Adjusting the biaxial strain in the (001) plane to reach a set density in YSc2In2N5 (Imm2)

We sought the biaxial strain in the (001) plane at which the density of YSc2In2N5 (Imm2) reaches 6.010 g/cm³ to within 0.010 g/cm³, using PBE calculations in SIESTA. Runs are available at -0.8, 0, +0.8 and +1.6 % and at no other settings.

We began at +0.8 %, which yielded 6.084 g/cm³.

The next setting, +1.6 %, was selected on physical grounds: the value so far was too high, and stretching a crystal usually lowers its density. This run gave 6.013 g/cm³.

The search therefore converged at +1.6 %, with 6.013 g/cm³, after two runs.